### How we set the lattice parameter c of AlGaPN (R3m) by changing the pressure

What we set out to find was the pressure that brought the lattice parameter c of AlGaPN (R3m) to 17.357 Å within 0.020 Å, using PBE calculations in ABINIT 10.8.3. Only the settings 0, 2.5, 5 and 10 GPa are admissible for the calculations.

The first run, at 0 GPa, gave 17.545 Å.

Since pressure usually shortens the lattice parameters, and our value was too high, we went to 5 GPa next. It came out at 17.357 Å.

That landed within the tolerance, which ended the search.